The question is which thickness of a film with (010) faces gives Nb2Cr2CN (P2_1/m) a mean nearest-neighbour distance of 1.980 Å, within 0.001 Å. It is answered by calculations with MACE-MPA-0, carried out in MACE 0.3.16. Calculations are available only at the following settings: 4.6, 6.1, 7.6 and 9.1 Å.

The search begins at 9.1 Å, which gives 2.009 Å.

With the first value too high at an end of the available range, all remaining settings lie on one side of it. Next comes 7.6 Å, at which the result is 2.007 Å.

The last step went the right way but not far enough, so the next run is at 6.1 Å. It gives 2.000 Å.

That moved towards the target without reaching it, so the search goes further, to 4.6 Å, which gives 1.980 Å.

This is within the tolerance, and the search ends after four runs.

The following table gives each of these runs in turn, in the order in which they were carried out.

| thickness (Å) | mean nearest-neighbour distance (Å) |
|---|---|
| 9.1 | 2.009 |
| 7.6 | 2.007 |
| 6.1 | 2.000 |
| 4.6 | 1.980 |